Using r2SCAN in VASP, we look for the share of Co replaced by Cu at which the mean nearest-neighbour distance of Co3S4 (Fd-3m) comes to 2.258 Å, with a tolerance of 0.001 Å. The calculations are possible at 0, 33.3, 66.7, 83.3 and 100 % and at no other setting.

The search starts at 0 %, where the result is 2.157 Å.

I start at one end of the range, and the result falls short. This leaves settings on one side only. With 33.3 %, the value becomes 2.242 Å.

The last change helps but falls short, so the next run goes further, to 83.3 %. It yields 2.258 Å.

We reach the target at 83.3 %, with a result of 2.258 Å, after three runs.